The problem is to find the biaxial strain in the (001) plane at which the mean nearest-neighbour distance of YScN2 (C2/m) reaches 2.283 Å, within 0.001 Å. Calculations with PBEsol in VASP 6.6.1 are used to answer it. Calculations are available only at the following settings: 0, +1, +2 and +3 %.

We begin at 0 %, which yields 2.285 Å. The first run was made at the extreme setting, and the value obtained is too high. Only settings on one side remain, so +1 % is taken next. It gives 2.283 Å. The result is within the tolerance, so the target of 2.283 Å is met and no further runs are needed.